A target band gap among crystals that contain germanium

I searched 11 crystals that contain germanium for a band gap of 0.798 eV, allowing 0.030 eV either way, calculating one candidate at a time with HSE06 in VASP. The structures used here had already been relaxed with rVV10. I already had the mean atomic mass of each candidate. The list follows.

```
candidate      structure  mean atomic mass (u)
Ge3SnSe3S             Pm                  75.7
GeSb2Te2S2           R3m                  90.8
Sc2Ge2Se5          P-3m1                  70.0
ScGeSnSbSe3S2       P3m1                  73.2
Y2Ge2Te5           P-3m1                 106.8
GeSnS2            Pmn2_1                  63.9
Cr2SiGeTe6            R3                  97.0
Cr2SiGeS6             R3                  39.7
ScGeSnSbS5          P3m1                  57.6
GeTe           NiAs type                 100.1
Cr2SiGeSe6            R3                  67.9
```

Among crystals that contain germanium, the earlier calculations mostly pair a higher mean atomic mass with a smaller band gap. I applied this rule only to crystals that contain germanium when choosing the next candidate. For the first candidate, Cr2SiGeSe6, I obtained 1.481 eV. That is too high, so I moved to a crystal with a higher mean atomic mass: Cr2SiGeTe6, at 97.0 u. It gave 0.798 eV. Cr2SiGeTe6 gives 0.798 eV, close enough to 0.798 eV. In total I needed two runs.